### Searching crystals that contain titanium for a crystal with the wanted density of states near the Fermi level

I search 13 crystals that contain titanium for a density of states near the Fermi level of 0.91 states/eV per atom, within 0.02 states/eV per atom. Each candidate gets its own PBE calculation in VASP 6.6.1. Here is the mean nearest-neighbour distance for each candidate, as known from earlier calculations.

```
candidate    structure  mean nearest-neighbour distance (Å)
TiTa2NbRu4        Cmmm                                2.701
HfTiMoN3          Imm2                                2.155
Ti2Ru3W         P4/mmm                                2.649
TiVGe2            Cmmm                                2.568
Ti4CN2          I4/mmm                                2.085
Ti3Co3Si2Ge        P-6                                2.421
TiNbW3N5          P3m1                                2.180
TiAlCu2           P4mm                                2.568
TiNbCoRu          P4mm                                2.636
LuTiSO2         P4/mmm                                2.184
TiCo6Mo         P4/mmm                                2.514
Hf2TiN3         I4/mmm                                2.186
TiNb3N4          Pm-3m                                2.192
```

Earlier results for crystals that contain titanium show that those with a larger mean nearest-neighbour distance mostly have a higher density of states near the Fermi level, and I use that to guide the choice.

First comes Ti2Ru3W. Its density of states near the Fermi level is 0.67 states/eV per atom.

Since the result lies below the target, I pick TiTa2NbRu4, whose mean nearest-neighbour distance is larger at 2.701 Å. It gives 0.92 states/eV per atom.

It falls within the tolerance, so this crystal is the one, found after two runs.